**Finding a crystal with a given density among crystals of space group R-3m**

The question is which of 13 crystals of space group R-3m reaches a density of 5.12 g/cm³, to within 0.20 g/cm³. Each candidate is calculated separately with CHGNet 0.3.0, using the chgnet package.

For every candidate, the mean atomic mass is already known. It is listed in the table below.

```json
[
  {"candidate": "TiSnO4", "mean atomic mass (u)": 38.4},
  {"candidate": "HfNbO4", "mean atomic mass (u)": 55.9},
  {"candidate": "Li3Fe3TeO8", "mean atomic mass (u)": 29.6},
  {"candidate": "NiO", "mean atomic mass (u)": 37.3},
  {"candidate": "InCu3O2", "mean atomic mass (u)": 56.2},
  {"candidate": "Zr4WC5", "mean atomic mass (u)": 60.9},
  {"candidate": "RbLaO2", "mean atomic mass (u)": 64.1},
  {"candidate": "NiRu", "mean atomic mass (u)": 79.9},
  {"candidate": "TiTaC2", "mean atomic mass (u)": 63.2},
  {"candidate": "InCuO2", "mean atomic mass (u)": 52.6},
  {"candidate": "Pb2SeS", "mean atomic mass (u)": 131.4},
  {"candidate": "MgZnO2", "mean atomic mass (u)": 30.4},
  {"candidate": "Zr2V3N5", "mean atomic mass (u)": 40.5}
]
```

Earlier results for crystals of space group R-3m show that those with a higher mean atomic mass mostly have a higher density. This rule guides the choice of the next candidate.

1. First, InCu3O2 is calculated. The result is a density of 6.31 g/cm³.
2. This is too high, so the next candidate should have a lower mean atomic mass. We take TiSnO4, whose mean atomic mass is 38.4 u. It gives 6.14 g/cm³.
3. To lower the result, we choose a lower mean atomic mass. The candidate Li3Fe3TeO8 (29.6 u) gives 4.51 g/cm³.
4. From the last two results, a straight line points to a mean atomic mass near 32.9 u. MgZnO2 is nearest among those left, with 30.4 u, and gives 5.11 g/cm³.

The value is within the tolerance. This crystal is therefore the one sought, and the search ends after four runs.